Screening crystals that contain titanium by formation energy

We want a crystal with a formation energy of -0.75 eV/atom, within 0.03 eV/atom, from a list of 13 crystals that contain titanium. Method: PBE+D3(BJ), program: GPAW 26.7.0, one candidate per run. For a start, here is the mean nearest-neighbour distance of each candidate from earlier calculations.

| candidate | mean nearest-neighbour distance (Å) |
|---|---|
| TiW3Te4Se4 (Pmm2) | 2.60 |
| TiSn2Se3S3 (P3m1) | 2.58 |
| TiPtSe4 (C2/m) | 2.54 |
| Ti2VSe4S2 (P3m1) | 2.46 |
| TiW3Se6S2 (P3m1) | 2.50 |
| TiWSe2S2 (P-6m2) | 2.48 |
| HfTiSe2S2 (Cm) | 2.49 |
| TiReSe4 (P-6m2) | 2.53 |
| TiZnCl2O2 (Pmm2) | 2.09 |
| TiPbI6 (R3) | 2.81 |
| ZrHf2TiTe8 (P2/m) | 2.83 |
| TiN (I4/mmm) | 2.05 |
| Ti3SnSe8 (P-3m1) | 2.57 |

Earlier work on crystals that contain titanium suggests a rule of thumb: where the mean nearest-neighbour distance is larger, the formation energy is mostly higher too. We follow it here. We started with TiReSe4. Its formation energy comes out at -0.57 eV/atom. Since the value exceeds the target, the next candidate is Ti2VSe4S2, whose mean nearest-neighbour distance is smaller at 2.46 Å. Its result is -1.07 eV/atom. A straight line through the last two results puts the target at a mean nearest-neighbour distance of about 2.50 Å. Of those left, TiW3Se6S2 (2.50 Å) is closest, and it gives -0.75 eV/atom. This is the crystal we were looking for, found after three runs.